The mean nearest-neighbour distance of crystals that contain copper: a targeted screening

Among 11 crystals that contain copper, we seek one whose mean nearest-neighbour distance equals 2.454 Å within 0.020 Å, evaluating the candidates one after another with PBE in GPAW 26.7.0.

Each candidate's mean atomic mass, already known, appears in the table below.

```
candidate,structure,mean atomic mass (u)
Cu2SnS3,Cm,57.00
Al2Cu3Ag3,Pmm2,71.03
CuSiP2,I-42d,38.39
TiCu2W,Pmm2,89.70
Cu3Au3Sn2,P-6m2,127.37
GaInCo2Cu2,P-6m2,71.58
Cu2HgSiTe4,I-42m,108.27
Al7Co2Ni2Cu4,P3m1,45.22
AlCuAg,P3m1,66.13
Cu2BiBr,P-6m2,103.99
AlCuRu,half-Heusler,63.87
```

Among crystals that contain copper, a higher mean atomic mass has mostly gone with a larger mean nearest-neighbour distance in earlier results, which helped direct the search.

The first candidate is Cu2SnS3, whose mean nearest-neighbour distance comes out as 2.333 Å. Since the result lies below the target, we turn to a crystal with a higher mean atomic mass, namely GaInCo2Cu2 (71.58 u), which yields 2.457 Å. Since this result lies within the tolerance, the crystal is the one sought, and no further candidates were needed.